### Finding the share of Al replaced by Pb that gives Al4Sb3As (I-42m) a chosen distance to the site's neighbours

Using PET-OMat-S in UPET, we look for the share of Al replaced by Pb at which Al4Sb3As (I-42m) has a distance to the site's neighbours of 2.93 Å, give or take 0.01 Å. The workflow can run calculations only at 0, 6.25, 12.5 and 25 %.

At 25 %, the first calculation gives 2.98 Å.
With the first result too high and the first setting already at the edge of the range, there is only one direction left to search. Running 12.5 % next gives 2.93 Å.
Since this is close enough to 2.93 Å, within the tolerance, no further runs are needed. The search took two runs in total.